The aim here is to find the share of Mg replaced by Cd at which the lattice parameter c of MgCN2 (R-3m) reaches 5.1960 Å, to within 0.0090 Å. This was done with calculations using PET-MAD-S 1.6 in UPET 0.3.1. For this part of the report, the only settings that could be modelled were 0, 33.3, 66.7 and 100 %.

At 0 %, the first calculation gives 5.0783 Å. The first run used the setting at one end of the available range, and the value it gave was too low. This meant that only the settings on one side of it were left to try, so the next run used 66.7 %, which gave 5.1909 Å. This is within the tolerance, so the search ended here.